## Adjustment of strain along [010] under uniaxial stress to reach a set mean nearest-neighbour distance for ZrWS2 (Pmm2)

Calculations with PET-MAD-S 1.6 in UPET were used to find at which strain along [010] under uniaxial stress the mean nearest-neighbour distance of ZrWS2 (Pmm2) came to 2.5021 Å, within 0.0010 Å. The runs were restricted to the following settings: -3, -2, -1 and 0 %.

A first calculation at 0 % yielded 2.5158 Å. -1 % was tried next and gave 2.5099 Å. It had been chosen because the value was too high and because stretching a crystal usually moves its atoms apart. From the last two runs, a linear estimate placed the target at roughly -2.3 %. The nearest setting available was -2 %, which gave 2.5047 Å. The result had moved toward the target without reaching it, so -3 %, further in the same direction, was tried next and gave 2.4990 Å. Neither -3 % nor -2 % gave a result within the tolerance, although the two settings were neighbours and their results enclosed the target of 2.5021 Å. Of the two, -2 % was closer, with 2.5047 Å. The target would have been reached at about -2.5 % on a straight line between them.